A search is made among 10 crystals of three elements for a shear modulus of 72.4 GPa, within 6.0 GPa. One candidate at a time is calculated, with vdW-DF2 in VASP.

The candidates and their mean nearest-neighbour distance, taken from earlier calculations:

| candidate | mean nearest-neighbour distance (Å) |
|---|---|
| LiBS2 (I-42d) | 2.0855 |
| MnNiF6 (R-3) | 1.8848 |
| Si7PbC8 (F-43m) | 1.9383 |
| MnCoF6 (R-3) | 1.8912 |
| Mg4SeO3 (Pm-3m) | 2.3655 |
| Ti2CoW (P4/mmm) | 2.6990 |
| CSO (R3m) | 1.3072 |
| Si7GeC8 (F-43m) | 1.9205 |
| SeCO (R3m) | 1.3632 |
| Si7SnC8 (F-43m) | 1.9320 |

The choice was guided by earlier results for crystals of three elements: where the mean nearest-neighbour distance is larger, the shear modulus is mostly higher as well. The first candidate is LiBS2, with a shear modulus of 40.8 GPa. Below target, so the next candidate has a larger mean nearest-neighbour distance: Mg4SeO3 at 2.3655 Å, giving 71.8 GPa. The target of 72.4 GPa is met by this crystal. The search is complete after two runs.